## Screening crystals that contain silicon for a target density

Target density 4.965 g/cm³, tolerance 0.100 g/cm³, among 13 crystals that contain silicon. Calculations one candidate at a time, PBE in the unnamed plane-wave code. Candidates with their known mean atomic mass:

```
candidate  structure  mean atomic mass (u)
GaSi            Cmcm                 48.90
SiF             Pmmn                 23.54
Si2B3           Cmmm                 17.72
ZrTi2Si2      P6/mmm                 48.63
VSi2          P6/mmm                 35.70
La2SiF        P4/nmm                 81.23
Si2SnB3         Imm2                 34.55
LiSi2B3         R-3m                 15.92
Ga2Si3          R-3c                 44.74
SiO             Imma                 22.04
K3ScSi        P6/mmm                 38.07
SiSb2           Pnnm                 90.54
Si2Sb5Se        P3m1                 92.99
```

Among crystals that contain silicon, those with a higher mean atomic mass have mostly had a higher density in earlier results. The choice follows this trend.

1. The first candidate, SiO, gives 2.111 g/cm³.
2. Being below the target, this result points to a crystal with a higher mean atomic mass. La2SiF, whose mean atomic mass is 81.23 u, gives 4.294 g/cm³.
3. A higher mean atomic mass should raise the result. Candidate Si2Sb5Se (92.99 u) gives 4.966 g/cm³.

This crystal meets the target within tolerance, found after three runs. End of search.